The search concerned Bi2Sb2Te3Se3 (R3m): at which biaxial strain in the (0001) plane would its mean nearest-neighbour distance be 2.9726 Å, within 0.0010 Å? It was carried out with PBE+D3(BJ) in VASP. Calculations could be performed at -3, -2, -1 and 0 %, and at these settings alone.

At 0 %, the first calculation yielded 2.9818 Å. So far the result had been too high. It is known that stretching a crystal usually moves its atoms apart. The search therefore moved to -2 %, and this gave 2.9638 Å.

The last two runs, joined by a straight line, pointed to about -1.0 %. The next run was therefore made at -1 %, the nearest setting available, and gave 2.9727 Å. The result was therefore close enough to the target of 2.9726 Å, and no further runs were made.